Screening crystals of four elements for a target volume per atom

This memo tracks a search over 11 crystals of four elements. Target volume per atom: 25.75 Å³, within 0.50 Å³. Runs use optB88-vdW in VASP, one crystal at a time.

The search starts from the known mean atomic mass of each crystal, listed here.

```
candidate           mean atomic mass (u)
Ba2TiNbO6 (P4/mmm)                 51.14
InAuBrCl (Amm2)                   106.79
SiGe2SnO8 (Immm)                   35.00
InCuBrCl (Amm2)                    73.43
ScCuSO (Pmm2)                      39.14
BeAg2SnS4 (I-4)                    58.96
ScV2BrN2 (P-6m2)                   42.46
Al4SeC2S (I-4)                     30.37
InAgBrCl (Amm2)                    84.51
Na2BeSnS4 (I-4)                    37.74
Al2GaAs2P (P3m1)                   50.75
```

In earlier results for crystals of four elements, mean atomic mass and volume per atom mostly rise together. A higher mean atomic mass points to a larger volume per atom. The next candidate is picked on that basis.

Run 1 is Na2BeSnS4. The volume per atom comes out at 22.50 Å³.

Too low. Next is a crystal with a higher mean atomic mass: Al2GaAs2P, at 50.75 u. It gives 22.57 Å³.

The value falls short. A crystal with a higher mean atomic mass should help. BeAg2SnS4, at 58.96 u, gives 21.49 Å³.

BeAg2SnS4 went the wrong way. So the mean atomic mass is not all that counts. We go on. To raise the result, the search moves to a higher mean atomic mass with InCuBrCl (73.43 u), which gives 25.55 Å³.

This is the crystal in question, and the search is done.